In this example, the question is at which biaxial strain in the plane normal to [111] the volume per atom of MgSe (rock salt) reaches 21.67 Å³, within 0.04 Å³. To answer it, we run calculations with PBE in the unnamed plane-wave code. Keep in mind that runs can only be done at the following settings: -0.42, 0, +0.83 and +2.5 %.

The first calculation, at -0.42 %, gives 20.76 Å³. So far the value is too low. Since stretching a crystal usually gives it more volume, the next setting should lie on the side this points to, so we try +0.83 %. It gives 21.14 Å³.

A straight line through the last two runs reaches the target at about +2.57 %. The nearest available setting is +2.5 %, which gives 21.65 Å³. We are now within the tolerance, which ends the search after three runs.